Calculations with PBE in SIESTA 5.4.2 are used to determine the biaxial strain in the (001) plane at which ZrInCuBi (P4/nmm) attains a density of states near the Fermi level of 0.412 states/eV per atom, to within 0.005 states/eV per atom. At our disposal are runs at the settings -2, -1, 0, +1 and +2 % and at no others, and it is within this set that the answer has to be found.

Starting at 0 %, one obtains 0.439 states/eV per atom.

The value so far lies above the target, but one run alone does not reveal the direction in which to move, so a second is made at -2 %, giving 0.385 states/eV per atom.

On a linear estimate based on the last two runs the target lies at roughly -1.0 %. Of the settings available, -1 % comes closest, and there the result is 0.412 states/eV per atom.

With this value inside the tolerance, the search comes to an end.